Finding a crystal with a set ionisation energy among films with (001) faces

We searched 10 films with (001) faces for an ionisation energy of 7.1 eV within 0.1 eV, running PBEsol in VASP 6.6.1 on one candidate at a time. Values of band gap for all candidates were already available from earlier calculations:

| candidate | crystal structure | film | band gap (eV) |
|---|---|---|---|
| AlAs(001) | Pa-3 | 13.9 Å | 1.01 |
| NaLiV2O6(001) | C2/c | 5.4 Å | 3.16 |
| YWN3(001) | C2/c | 8.7 Å | 1.59 |
| Co2GeSeS2(001) | P2_1 | 11.1 Å | 0.16 |
| Sc2SnS2O3(001) | – | 10 Å, S at the surface | 0.68 |
| PbGeO3(001) | C2/m | 13.4 Å | 1.36 |
| Ca2VN3(001) | C2/c | 11.5 Å | 1.58 |
| CdAs(001) | Pbca | 8.0 Å | 0.75 |
| Bi2O3(001) | P-42_1c | 8.3 Å | 1.77 |
| Sc2InN3(001) | Immm | 19.2 Å | 0.42 |

Among films with (001) faces, earlier results had shown that the ionisation energy was mostly higher where the band gap was larger. We used this to pick candidates.

The first candidate was AlAs(001), with an ionisation energy of 5.3 eV. The value fell short of the target, so we moved to a larger band gap and took Bi2O3(001) (1.77 eV), which gave 6.3 eV. Too low: the next choice was NaLiV2O6(001), whose band gap was larger at 3.16 eV. The result was 7.1 eV. It met the target of 7.1 eV, so no further crystals were examined.